Here we search for one setting. What pressure brings the density of Co3Pd2Si3Ge2 (Cmmm) to 8.5 g/cm³? We accept any result within 0.1 g/cm³. The runs use the unnamed code with PBEsol. Our choice is limited to 0, 2, 4 and 8 GPa. Any other setting is outside what we can compute.

Our starting point is 0 GPa. There the value is 7.8 g/cm³. Physics tells us that pressure raises the density. The value is too low, so we step to 2 GPa. The result is 8.0 g/cm³. Fit a straight line to the last two points. The target falls at roughly 7.0 GPa. So we run at 8 GPa, the nearest setting. We get 8.5 g/cm³. This is close enough to the target of 8.5 g/cm³. We stop here.

All runs are collected in the following table. They appear in the order in which they were done.

| pressure (GPa) | density (g/cm³) |
|---|---|
| 0 | 7.8 |
| 2 | 8.0 |
| 8 | 8.5 |